# On the choice of strain along [110] under uniaxial stress that gives CdTe (rock salt) a desired mean nearest-neighbour distance

This section follows a search for the strain along [110] under uniaxial stress that gives CdTe (rock salt) a mean nearest-neighbour distance of 3.0162 Å, within 0.0009 Å, the mean nearest-neighbour distance being calculated with r2SCAN in GPAW. The search is confined to the settings -2.25, -1.5, -0.75 and 0 %, since these are the only ones at which a run can be made.

The first run, at 0 %, gives 3.0345 Å. It is known that stretching a crystal usually moves its atoms apart. With the current value too high, this fixes the side on which the search must continue, and the run with -0.75 % returned 3.0284 Å. On a linear estimate based on the last two runs the target lies at roughly -2.25 %. Of the settings available, -2.25 % comes closest, and there the result is 3.0167 Å. That is close enough to 3.0162 Å, so no further run is needed.

A complete record of the runs, listed in the order of their execution, is given in the table below.

| strain (%) | mean nearest-neighbour distance (Å) |
|---|---|
| 0 | 3.0345 |
| -0.75 | 3.0284 |
| -2.25 | 3.0167 |